# Which of the crystals of space group Fm-3m has the wanted transverse speed of sound?

I searched 15 crystals of space group Fm-3m for one with a transverse speed of sound of 5.2 km/s, allowing 0.1 km/s either way. The transverse speed of sound of each candidate came from a separate LDA calculation in SIESTA. The table below gives the mean atomic mass of each candidate, which was known in advance.

| candidate | mean atomic mass (u) |
|---|---|
| SrCaTi2O6 | 32 |
| Cs2InAgCl6 | 70 |
| BaSrTi2O6 | 42 |
| Cs2CdPbF6 | 70 |
| K2InAgCl6 | 51 |
| Ba2NaBrO6 | 47 |
| Nb3Ag | 97 |
| Ba2CaMoO6 | 51 |
| Ba2BiAsO6 | 65 |
| Ba2TiSnO6 | 54 |
| TiSnPb2O6 | 68 |
| BaCaLi2H6 | 20 |
| Sr2SiGeO6 | 37 |
| Ba2LiBrO6 | 46 |
| SrNb2PbO6 | 58 |

Among crystals of space group Fm-3m, a higher mean atomic mass has mostly gone with a lower transverse speed of sound in earlier results. I used that to guide the choice.

1. The search begins with Ba2BiAsO6. Its transverse speed of sound is 3.1 km/s.
2. That is too low, so the next candidate should have a lower mean atomic mass: SrCaTi2O6, with a mean atomic mass of 32 u. It gives 5.2 km/s.

That is close enough to 5.2 km/s, so the search stops with this crystal.